The task: among 14 crystals of space group P4mm, find one with a maximum zone-centre phonon frequency without LO shift of 665.8 cm⁻¹, within 20.0 cm⁻¹. Each candidate is calculated in turn with LDA in CP2K.

Below is the mean nearest-neighbour distance of each candidate, taken from earlier calculations.

| candidate | mean nearest-neighbour distance (Å) |
|---|---|
| Zn2HgBiP | 2.61 |
| PbZrO3 | 2.11 |
| Cd3SnTeSe3 | 2.79 |
| Zn2HgSbP | 2.58 |
| Rb2Ca2SbAs | 3.15 |
| CdSnO2 | 2.18 |
| PbTiO3 | 1.98 |
| Ti2InAg | 2.78 |
| CuSnO2 | 2.00 |
| GeSnTeSe | 2.76 |
| Zn4Te3Se | 2.61 |
| CuSnS2 | 2.40 |
| In2BiSb | 3.01 |
| KTi2PC | 2.28 |

Among crystals of space group P4mm, a larger mean nearest-neighbour distance mostly goes with a lower maximum zone-centre phonon frequency without LO shift. Earlier results show this. We use it to pick the next candidate. The search begins with PbZrO3. It gives 579.3 cm⁻¹. Below target, so the search turns to a smaller mean nearest-neighbour distance. PbTiO3 has 1.98 Å and gives 659.0 cm⁻¹. It meets the tolerance. This crystal is the answer, found after two runs.